A crystal of required minimum direct gap, sought among films with (100) faces

Which of 13 films with (100) faces has a minimum direct gap of 2.26 eV, within 0.09 eV? The minimum direct gap is calculated for one candidate at a time with PBEsol in Quantum ESPRESSO.

The table below lists the mean nearest-neighbour distance for each candidate, taken from earlier calculations.

| candidate | crystal structure | film | mean nearest-neighbour distance (Å) |
|---|---|---|---|
| LiSiNO(100) | Pca2_1 | 10.4 Å | 1.697 |
| TiSnO4(100) | Pmn2_1 | 7.7 Å | 1.911 |
| MgSiO3(100) | C2/m | 10.3 Å | 1.773 |
| ZrO2(100) | P4_2/nmc | 7.2 Å | 2.008 |
| ZnSn2O3(100) | C2/m | 8.9 Å | 2.044 |
| PtGeSe(100) | Pca2_1 | 6.0 Å | 2.402 |
| Al3In2As5(100) | I-4m2 | 8.3 Å | 2.484 |
| HfTiO4(100) | – | 8 Å, O at the surface | 1.895 |
| TiO2(100) | P4_2/mnm | 9.2 Å | 1.842 |
| TaNO(100) | C2/m | 18.7 Å | 1.933 |
| Al3Sb2P(100) | Cmc2_1 | 12.5 Å | 2.465 |
| Mg2Ge3O8(100) | C2/m | 4.9 Å | 1.882 |
| Ga3As2P(100) | Imm2 | 7.9 Å | 2.370 |

Earlier results for films with (100) faces show that those with a larger mean nearest-neighbour distance mostly have a smaller minimum direct gap. This guides the choice of candidate. For Ga3As2P(100), the first candidate, the minimum direct gap comes out at 1.18 eV. The value lies below the target, so ZnSn2O3(100), whose mean nearest-neighbour distance of 2.044 Å is smaller, is calculated next, giving 2.06 eV. Linear estimation from the last two results points to a mean nearest-neighbour distance near 1.970 Å. TaNO(100), whose mean nearest-neighbour distance is 1.933 Å, is the closest left, and it gives 2.29 eV. That result is within the tolerance, and this crystal is therefore the one sought.